Finding the biaxial strain in the (001) plane that sets the volume per atom of TiAg (P4/nmm)

This search looks for the biaxial strain in the (001) plane at which TiAg (P4/nmm) has a volume per atom of 17.534 Å³, within 0.030 Å³. Each run uses r2SCAN in the unnamed plane-wave code. Runs are available only at -1.5, 0, +1.5 and +3 %.

Starting at 0 %, the calculation gives 17.126 Å³. So far the result is too low. Because stretching a crystal usually gives it more volume, the search moved to +3 %. That run gave 17.539 Å³. The search finished after two runs. The last result is within the tolerance. Interpolation between the runs puts an exact 17.534 Å³ at about +2.96 %.